### Adjustment of strain along [100] under uniaxial stress to a target mean nearest-neighbour distance in Al2Ru (I4/mmm)

The target is a mean nearest-neighbour distance of 2.6013 Å for Al2Ru (I4/mmm), with a tolerance of 0.0004 Å. The strain along [100] under uniaxial stress is varied between runs, each calculated with PBE in VASP 6.6.1. At settings other than -1.5, -1, -0.5 and 0 %, no runs could be done.

The search begins at 0 %, where the result is 2.6046 Å.

The current result is too high, and stretching a crystal usually moves its atoms apart. This fixes the side on which the next setting is chosen. At -1 % the calculation gives 2.5985 Å.

A straight line through the last two runs reaches the target at about -0.54 %. The nearest available setting is -0.5 %, which gives 2.6015 Å.

With 2.6015 Å at -0.5 %, the target of 2.6013 Å is met.